**Finding the strain along [1-100] under uniaxial stress at which Cr2GaC (P6_3/mmc) has a given volume per atom**

We want the volume per atom of Cr2GaC (P6_3/mmc) to be 11.133 Å³, within 0.020 Å³. The question is which strain along [1-100] under uniaxial stress gives this. Calculations with MACE-MPA-0 in MACE answer it. Calculations are available only at -3, -1.5, 0, +1.5 and +3 %.

The first setting is +1.5 %. The value there is 11.297 Å³.

The value so far is too high. We know that stretching a crystal usually gives it more volume. So the next setting is 0 %, on the side this points to. It gives 11.218 Å³.

Draw a straight line through the last two results. It meets the target near −1.6 %. We run at −1.5 %, the closest setting. The result is 11.141 Å³.

This is within the tolerance, so the search ends.

We now collect the runs in one table. They appear in the order in which they were made.

| strain (%) | volume per atom (Å³) |
|---|---|
| 1.5 | 11.297 |
| 0 | 11.218 |
| −1.5 | 11.141 |